Among 10 crystals that contain molybdenum, the search looks for an effective hole mass of 0.87 mₑ, within 0.01 mₑ. Each candidate is calculated in turn with r2SCAN in GPAW. Structural relaxation used a different method, PBE+D3(BJ). Earlier calculations give the following band gap for the candidates.

```
candidate   structure  band gap (eV)
MoSeS          P6_3mc           0.78
W2Mo2SeS7        P3m1           0.66
MoSeS             R3m           0.76
WMo3Se2S6          Pm           0.85
MoSeS           P-3m1           0.67
MoS2         P6_3/mmc           0.87
WMoS4           P-6m2           0.90
W3MoTe4Se4       Pmm2           0.81
MoTeSe         P6_3mc           0.66
MoTeSe            R3m           0.66
```

Among crystals that contain molybdenum, a larger band gap has mostly gone with a smaller effective hole mass in earlier results, and the choice follows this.

1. The search starts with W3MoTe4Se4, which gives 1.11 mₑ.
2. Above the target. A larger band gap is tried with WMoS4 (0.90 eV), which gives 0.65 mₑ.
3. That is too low, so a crystal with a smaller band gap is next: WMo3Se2S6, at 0.85 eV. It gives 0.72 mₑ.

After three runs, the search stops without a result. The results so far and the rule behind the search put the band gap of the wanted crystal between 0.81 eV and 0.85 eV. No untried candidate lies in that range. The closest result was WMo3Se2S6, with 0.72 mₑ.